Finding the pressure that gives VNi3 (I4/mmm) a target lattice parameter a

The target is a lattice parameter a of 3.4269 Å (within 0.0010 Å) for VNi3 (I4/mmm). Calculations with LDA in CP2K 2026.2 locate the required pressure. Within this study, simulations are restricted to 0, 1.5, 3, 4.5 and 6 GPa.

At 6 GPa, the initial calculation yields 3.4209 Å. Because pressure usually shortens the lattice parameters, a result that is too low points to 4.5 GPa as the next setting. This run gives 3.4263 Å. Since this matches the target of 3.4269 Å within the tolerance, no further runs are needed.